### Screening films with (11-20) faces that contain ruthenium for a target surface energy

To find which of 13 films with (11-20) faces that contain ruthenium reaches a surface energy of 1.636 J/m² (within 0.070 J/m²), candidates were run one by one with PBEsol in VASP 6.6.1.

Below are the candidates with their mean nearest-neighbour distance, obtained in earlier calculations.

```
candidate          crystal structure   film  mean nearest-neighbour distance (Å)
Al6CoNiRu(11-20)                P3m1  6.0 Å                                2.407
PtRu(11-20)                  WC type  9.6 Å                                2.593
RuMoN2(11-20)               P6_3/mmc  4.3 Å                                2.025
TaRu(11-20)                     R-3m  4.4 Å                                2.620
CoNiRu(11-20)                   P3m1  5.1 Å                                2.378
NiRu(11-20)                     R-3m  7.8 Å                                2.460
Al4CuRu(11-20)                  R-3m  6.1 Å                                2.459
NiRuSi4(11-20)                  R-3m  3.9 Å                                2.325
Ru2N(11-20)                     R-3m  5.4 Å                                1.868
IrRuSi4(11-20)                  R-3m  5.7 Å                                2.403
RuMo(11-20)                  WC type  9.6 Å                                2.583
CoRuSi2Sb2(11-20)                R3m  8.3 Å                                2.369
IrRu(11-20)                  WC type  5.4 Å                                2.555
```

Within films with (11-20) faces that contain ruthenium, the mean nearest-neighbour distance and the surface energy have tended to rise together: those with a larger mean nearest-neighbour distance mostly have a higher surface energy. This informs the choice.

The first candidate is NiRuSi4(11-20), and its surface energy comes out as 1.485 J/m².

Next, CoRuSi2Sb2(11-20), picked for its larger mean nearest-neighbour distance of 2.369 Å because the last value was too low. It returns 0.850 J/m².

CoRuSi2Sb2(11-20) goes against the rule of thumb, showing that mean nearest-neighbour distance does not fully determine the result. Further candidates follow. Next, IrRu(11-20), picked for its larger mean nearest-neighbour distance of 2.555 Å because the last value was too low. It returns 3.722 J/m².

Drawing a straight line through the last two points places the target near a mean nearest-neighbour distance of 2.420 Å. Al6CoNiRu(11-20) (2.407 Å) is nearest among those left and gives 1.635 J/m².

At 1.635 J/m², Al6CoNiRu(11-20) satisfies the target in four runs.